The question was at which biaxial strain in the (001) plane the mean nearest-neighbour distance of MoSiGe (I4mm) reached 2.6113 Å, within 0.0005 Å. It was answered with PBEsol calculations in Quantum ESPRESSO. Runs were available for 0, +0.8, +1.6 and +2.4 %, and only for these.

The first run, at 0 %, gave 2.6144 Å. Next came +1.6 %, which gave 2.6112 Å. It was chosen because the first run, made at an extreme setting, had given a value that was too high, leaving settings on one side only. The result lay within the tolerance of the target, so no further runs were made.